This section describes a search: at which pressure does the lattice parameter a of Mg3ZnCd4Te8 (I-4m2) come to 9.068 Å, within 0.005 Å? The calculations were done with MACE-MPA-0+D3(BJ), using MACE 0.3.16. The choice is limited to 0, 0.5, 1 and 1.5 GPa. Runs at other settings are not possible.

The first run, at 0.5 GPa, gives 9.100 Å. The result so far is too high, and pressure usually shortens the lattice parameters. On that basis the search continues with 1.5 GPa, which returns 9.038 Å. Drawing a straight line through the last two results, we expect the target at about 1.02 GPa. The nearest setting we can use is 1 GPa, and it gives 9.068 Å. The result lies within the tolerance, which completes the search after three runs.